For Ba3ZrSn2O9 (Cmmm), which biaxial strain in the (001) plane brings the density to 6.62 g/cm³, give or take 0.01 g/cm³? We find out by running SevenNet-0 in SevenNet 0.13.0. In this set of calculations, runs are possible at -2.25, -1.5, -0.75 and 0 % and nowhere in between.

A first run at 0 % comes out at 6.56 g/cm³. So far the result is too low. We know that stretching a crystal usually lowers its density. That points us to -0.75 %, and this run gives 6.62 g/cm³. That is within the tolerance, so the search ends here after two runs.